Which pressure gives Si3SnO8 (Fmm2) a mean nearest-neighbour distance of 1.6277 Å within 0.0008 Å? Runs with SevenNet-l3i5 in SevenNet answer this. Runs are possible only at 0, 1, 2, 3 and 4 GPa.

Run 1 at 0 GPa: 1.6417 Å. It is known that pressure usually brings the atoms closer together. With the value too high, this favours 2 GPa, which gives 1.6333 Å. The last two runs, joined by a straight line, put the target near 3.3 GPa. At 3 GPa, the closest setting available: 1.6294 Å. Right direction, not far enough. Next 4 GPa: 1.6256 Å. Between 3 GPa and 4 GPa the result passes 1.6277 Å, but neither setting is close enough. Best available: 3 GPa, 1.6294 Å. Estimated crossing by linear interpolation: about 3.4 GPa.